## A target density among crystals with the zinc-blende structure

For a set of 10 crystals with the zinc-blende structure, the task is to find one with a density of 4.0 g/cm³, within 0.1 g/cm³. Candidates are calculated one by one with LDA in SIESTA. For every candidate, the mean atomic mass is known beforehand, as shown below.

| candidate | mean atomic mass (u) |
|---|---|
| MgS | 28 |
| GaAs | 72 |
| InTe | 121 |
| GaTe | 99 |
| TiC | 30 |
| NiS | 45 |
| CdTe | 120 |
| WN | 99 |
| CuCl | 49 |
| LiBr | 43 |

Among crystals with the zinc-blende structure, a higher mean atomic mass has mostly come with a higher density in earlier results. The search used this to decide which candidate to try.

Starting with GaTe, the calculated density is 4.8 g/cm³. The result is above the target, so we choose a crystal with a lower mean atomic mass, namely GaAs (72 u). It gives 5.4 g/cm³. Contrary to the rule of thumb, the result for GaAs is further from the target. This means the mean atomic mass is not all that counts, and another candidate is needed. Since the value is too high, the next candidate is NiS, with a lower mean atomic mass of 45 u. Its result is 5.0 g/cm³. Too high, so a crystal with a lower mean atomic mass is tried: TiC, at 30 u, which gives 3.9 g/cm³. The search stopped here, since this crystal gives the required value within the tolerance.